Which of 12 crystals that contain cerium reaches a mean nearest-neighbour distance of 2.2638 Å, to within 0.0200 Å? Candidates are calculated in turn with CHGNet 0.3.0 in the chgnet package.

For all candidates, the mean atomic mass is available beforehand:

| candidate | structure | mean atomic mass (u) |
|---|---|---|
| CeO2 | I4_1/amd | 57.4 |
| Ce2YScO6 | P3m1 | 51.0 |
| CeO2 | fluorite | 57.4 |
| CeRuPO | P4/nmm | 72.0 |
| Ce2ZrO6 | Immm | 51.9 |
| CePtSi2 | Cmcm | 97.8 |
| CeSi | Pnma | 84.1 |
| CeCoSi | P4/nmm | 75.7 |
| Ce2ZrO6 | I4/mmm | 51.9 |
| CeSO | half-Heusler | 62.7 |
| CeTe | rock salt | 133.9 |
| SrCeO3 | P3m1 | 55.1 |

The choice is guided by earlier results for crystals that contain cerium: in these, a higher mean atomic mass mostly comes with a larger mean nearest-neighbour distance. For CeO2 (fluorite), the first candidate, the result is 2.3668 Å. With the result above the target, the search moves to a lower mean atomic mass and takes Ce2YScO6 (51.0 u), which gives 2.2639 Å. This crystal is the one sought, which ends the search after two runs.